## La4S5O (Cm): adjusting biaxial strain in the (001) plane to reach a required band gap

At which biaxial strain in the (001) plane does the band gap of La4S5O (Cm) reach 2.170 eV, within 0.007 eV? This is answered by calculations with PBE in Quantum ESPRESSO. Runs can be carried out at -3.6, -2.4, -1.2 and 0 %, and at no other setting.

At -1.2 %, the starting point, the result is 2.130 eV.

The target is higher than this. A second run, at 0 %, is needed to see in which direction to proceed, and it gives 2.169 eV.

The target is reached within the tolerance after two runs, and the search ends here.